The question here is which of 11 crystals that contain arsenic has a minimum direct gap of 1.226 eV, to within 0.090 eV. I calculated the minimum direct gap of the candidates one after another with SCAN, using VASP. Before these calculations, I had relaxed all structures with PBEsol. The mean atomic mass of each candidate is already known and is listed in the table below.

| candidate | structure | mean atomic mass (u) |
|---|---|---|
| Al3As2P | Cmc2_1 | 43.6 |
| Al2AsP | R3m | 40.0 |
| AlInAs2 | Pmn2_1 | 72.9 |
| VPb2AsO6 | Amm2 | 63.6 |
| GaInAsP | Pmm2 | 72.6 |
| Al5In2As7 | I-4m2 | 63.5 |
| CaMg2BiAs | P3m1 | 74.5 |
| AlInSbAs | Pmm2 | 84.6 |
| GaInAsP | Cm | 72.6 |
| Al4AsP3 | R3m | 34.5 |
| GaAlAs2 | Cm | 61.6 |

I chose candidates using a trend seen in earlier results for crystals that contain arsenic: those with a higher mean atomic mass mostly have a smaller minimum direct gap.

The search opened with AlInAs2, which yielded 1.000 eV. The result lies below the target, which calls for a lower mean atomic mass. I took GaInAsP (Pmm2), at 72.6 u, and its calculation gave 0.602 eV. The result for GaInAsP (Pmm2) moved away from the target, contrary to the rule of thumb, so the mean atomic mass is evidently not all that matters. I continued the search nonetheless. Since the result is below the target, the next candidate was GaAlAs2, with a lower mean atomic mass of 61.6 u. This gave 1.196 eV. This agrees with 1.226 eV within the tolerance, so no further candidates needed to be examined.